Which of the zirconium-doped crystals that contain oxygen has the wanted change in volume per atom

Among 13 zirconium-doped crystals that contain oxygen, the question is which has a change in volume per atom of -1.53 %, within 0.20 %. To answer it, candidates are calculated in turn with PET-OMat-S in UPET. Values of the distance to the site's neighbours for all candidates, known from earlier calculations, are given here.

| candidate | crystal structure | defect | mean distance to neighbours (Å) |
|---|---|---|---|
| Al3GaO6 | R3 | Zr-doped, cell of 40 atoms | 2.1051 |
| TiO2 | P4_2/mnm | Zr-doped, cell of 24 atoms | 2.0903 |
| NaLiTa2O6 | R3 | Zr-doped, cell of 40 atoms | 2.0917 |
| ScAl3O6 | R3 | Zr-doped, cell of 40 atoms | 2.1237 |
| BaSrTi2O6 | Amm2 | Zr-doped, cell of 30 atoms | 2.0957 |
| Hf2WMoO10 | Cm | Zr-doped, cell of 28 atoms | 2.1332 |
| SrHfO3 | Pnma | Zr-doped, cell of 40 atoms | 2.1085 |
| HfGeO4 | I4_1/a | Zr-doped, cell of 24 atoms | 2.2196 |
| La4Ti3O12 | R-3 | Zr-doped, cell of 38 atoms | 2.1573 |
| TaNO | P2_1/c | Zr-doped, cell of 24 atoms | 2.1856 |
| ScTaO4 | P2/c | Zr-doped, cell of 24 atoms | 2.1199 |
| LaYTa2O8 | C2 | Zr-doped, cell of 48 atoms | 2.2845 |
| Li2TaNbO6 | R-3 | Zr-doped, cell of 40 atoms | 2.0909 |

For zirconium-doped crystals that contain oxygen, previous results suggest a simple guide: where the distance to the site's neighbours is larger, the change in volume per atom is mostly smaller. The candidates are picked with this in mind.

First calculated is Zr-doped BaSrTi2O6, and the result is 2.44 %.

Since the result lies above the target, we turn to a crystal with a larger distance to the site's neighbours. This is Zr-doped LaYTa2O8, at 2.2845 Å, and it gives -1.43 %.

The search ends with this crystal, after two runs.